The search covers 13 crystals of space group Pm. The goal is a minimum direct gap within 0.1 eV of 2.4 eV, computed with r2SCAN in VASP for one candidate after another.

The following table gives the mean atomic mass, already known, for each candidate.

| candidate | mean atomic mass (u) |
|---|---|
| Pb4Te2SeS | 149.4 |
| Hg2Pb6Se5S3 | 133.5 |
| Zn6TeSe3S2 | 68.4 |
| MgZn2GaInO6 | 39.6 |
| ZnPb3SeS3 | 107.8 |
| ScGa3N4 | 38.8 |
| AlIn3P4 | 61.9 |
| Mg3Zn2Cd3Se8 | 73.3 |
| ScAl3N4 | 22.7 |
| ScIn3N4 | 55.7 |
| YScGaN3 | 40.9 |
| SiGe4SnN8 | 39.2 |
| Al3Ga2In3N8 | 42.3 |

Earlier calculations on crystals of space group Pm show mean atomic masses and minimum direct gaps mostly moving in opposite directions: a higher mean atomic mass tends to come with a smaller minimum direct gap. The search relies on this. The first calculation, for Al3Ga2In3N8, gives a minimum direct gap of 1.6 eV. The last result is below the target, so ScAl3N4 follows, whose mean atomic mass of 22.7 u is lower. It yields 4.3 eV. By a linear estimate, the target corresponds to a mean atomic mass of about 36.5 u. The next candidate is ScGa3N4, nearest at 38.8 u, which gives 2.6 eV. A straight line through the last two results puts the target at a mean atomic mass of about 40.7 u. Of the remaining candidates, YScGaN3 comes nearest (40.9 u) and gives 1.5 eV. To raise the value, the next choice has a lower mean atomic mass: SiGe4SnN8, with 39.2 u, giving 2.4 eV. This crystal is the one that was looked for, so the search ends after five runs.